The aim is to identify which of 9 crystals of space group Pmma that contain tungsten has a volume per atom of 15.090 Å³ within 0.200 Å³. Candidates are calculated one after another with r2SCAN in VASP. Known values of the mean atomic mass for the candidates are collected in the table below.

| candidate | mean atomic mass (u) |
|---|---|
| NbWCN | 75.7 |
| RhIrW2 | 165.7 |
| IrW | 188.0 |
| VWB4 | 46.3 |
| VWN2 | 65.7 |
| AgW | 145.9 |
| CoW | 121.4 |
| NbWAsC | 90.9 |
| HfWO5 | 63.2 |

Earlier results for crystals of space group Pmma that contain tungsten show that those with a higher mean atomic mass mostly have a larger volume per atom. This is used to guide the choice of candidates.

The search starts with HfWO5, which gives 12.549 Å³.

The last result falls short of the target. A candidate with a higher mean atomic mass is therefore calculated: CoW (121.4 u), which yields 12.852 Å³.

A higher mean atomic mass is sought in the next candidate because the last result lies below the target. This leads to RhIrW2, with 165.7 u, which gives 14.828 Å³.

Drawing a straight line through the last two points, the target should sit near a mean atomic mass of 171.6 u. IrW is nearest among those left, with 188.0 u, and comes out at 14.951 Å³.

The search ends here, since this crystal reaches the target of 15.090 Å³ within the tolerance after four runs.